Searching among crystals of three elements for a crystal with a target volume per atom

Out of 15 crystals of three elements we seek one whose volume per atom is 13.7 Å³ to within 0.7 Å³, computing the volume per atom for one candidate at a time with SevenNet-l3i5 in SevenNet.

As a guide, the mean atomic mass of each candidate, already known, is listed in the following table.

```json
[
  {"candidate": "Ga4GeS8", "structure": "C2/m", "mean atomic mass (u)": 47},
  {"candidate": "FeAsS", "structure": "P2_1/c", "mean atomic mass (u)": 54},
  {"candidate": "VRuO4", "structure": "Cmmm", "mean atomic mass (u)": 36},
  {"candidate": "BaSc4Si3", "structure": "P4/mmm", "mean atomic mass (u)": 50},
  {"candidate": "LaYAl6", "structure": "P-6m2", "mean atomic mass (u)": 49},
  {"candidate": "Mg4CdO5", "structure": "I4/mmm", "mean atomic mass (u)": 29},
  {"candidate": "LaAl2Pb2", "structure": "P-3m1", "mean atomic mass (u)": 121},
  {"candidate": "TiNbO4", "structure": "P-4m2", "mean atomic mass (u)": 34},
  {"candidate": "CdSnAs2", "structure": "P-4m2", "mean atomic mass (u)": 95},
  {"candidate": "TiTaN2", "structure": "P3m1", "mean atomic mass (u)": 64},
  {"candidate": "Mo2GeC", "structure": "P-6m2", "mean atomic mass (u)": 69},
  {"candidate": "CoNi2Si6", "structure": "Immm", "mean atomic mass (u)": 38},
  {"candidate": "Ti2PtRh", "structure": "P4/mmm", "mean atomic mass (u)": 98},
  {"candidate": "NbAlO4", "structure": "C2/m", "mean atomic mass (u)": 31},
  {"candidate": "TiTaAl2", "structure": "P3m1", "mean atomic mass (u)": 71}
]
```

In earlier results for crystals of three elements, those with a higher mean atomic mass mostly also had a larger volume per atom. This trend is used to decide which candidate to try next.

Candidate 1 is BaSc4Si3, giving 24.2 Å³. Because the last result exceeds the target, Mg4CdO5 is taken next for its lower mean atomic mass of 29 u. Its result is 10.7 Å³. Assuming a linear relation through the last two results, the target corresponds to a mean atomic mass of about 34 u. The remaining candidate closest to this is TiNbO4, with a mean atomic mass of 34 u, and it yields 10.6 Å³. TiNbO4 takes the value further from the target, not closer, which shows that the mean atomic mass is only part of the picture. The search carries on. Because the last result falls short of the target, Ga4GeS8 is taken next for its higher mean atomic mass of 47 u. Its result is 23.5 Å³. The result lies above the target, which points to a lower mean atomic mass. The next candidate is VRuO4, with 36 u, and it gives 10.7 Å³. A linear estimate from the last two results places the target near a mean atomic mass of 39 u. The closest remaining candidate is CoNi2Si6, with 38 u, which yields 13.1 Å³. That is within the tolerance, so this is the crystal the search was meant to find.